# A worked example: setting the transverse strain of MgZnO2 (P3m1) through the strain along [11-20] under uniaxial stress

We wish to determine the strain along [11-20] under uniaxial stress that brings the transverse strain of MgZnO2 (P3m1) to 1.1 %, to within 0.1 %. The calculations are made in UPET with PET-OMAD-S. Only the settings -3, -1.5, +1.5 and +3 % are available for the calculations.

To begin with, we try -1.5 %, and the result is 0.6 %. The value so far is too low. We know that a crystal that is stretched in one direction usually shrinks across it, so the next setting to try is -3 %. It gives 1.1 %. With this result the target is met within the tolerance. In total the search required two runs.